Finding the biaxial strain in the (11-20) plane that gives B2PN (R3m) a wanted mean nearest-neighbour distance

The task: find the biaxial strain in the (11-20) plane at which B2PN (R3m) has a mean nearest-neighbour distance of 1.693 Å, to within 0.001 Å. Each run is a PET-MAD-S 1.6 calculation in UPET. Only the settings -0.8, 0, +0.8 and +1.6 % are available for runs.

The first run, at +0.8 %, gives 1.695 Å. The current value is too high. Since stretching a crystal usually moves its atoms apart, we choose -0.8 %, and the result is 1.680 Å. The results at -0.8 % and +0.8 % bracket the target. A run at 0 %, between the two, gives 1.693 Å. This is within the tolerance, so the search stops here.